**Finding the strain along [001] under uniaxial stress that gives Na2O (antifluorite) the wanted isotopically pure lattice thermal conductivity at 300 K**

The goal is an isotopically pure lattice thermal conductivity at 300 K of 7.06 W/(m K) for Na2O (antifluorite), within 0.05 W/(m K). We vary the strain along [001] under uniaxial stress and calculate each setting with PET-OMAD-S in UPET. We pick the answer from -3, -2, -1 and 0 %, because those are the only settings we can run.

We start at 0 % and get 6.70 W/(m K). We begin at the edge of the range and get a value that is too low. This leaves one direction open, so we continue with −2 % and obtain 7.42 W/(m K). The linear estimate from the last two runs points to about −1.0 %, so we run the nearest setting, −1 %, and get 7.07 W/(m K). The result falls within the tolerance, and we stop after three runs.